### Which pressure gives BiClO (P4/nmm) the lattice parameter a we want?

Calculations with PBE+D3(BJ), run in GPAW, are used here to find the pressure that brings the lattice parameter a of BiClO (P4/nmm) to 3.8995 Å within 0.0040 Å. Runs are possible at 0, 2, 4, 6 and 8 GPa, and at no other settings.

At 8 GPa, the starting point, the result is 3.8288 Å. It is well established that pressure usually shortens the lattice parameters. Given that the current value is too low, 4 GPa is the natural next choice, and it yields 3.8656 Å. A linear estimate puts the target at about 0.3 GPa. With 0 GPa as the closest available setting, the calculation returns 3.9015 Å. That is within the tolerance, so the search ends after three runs.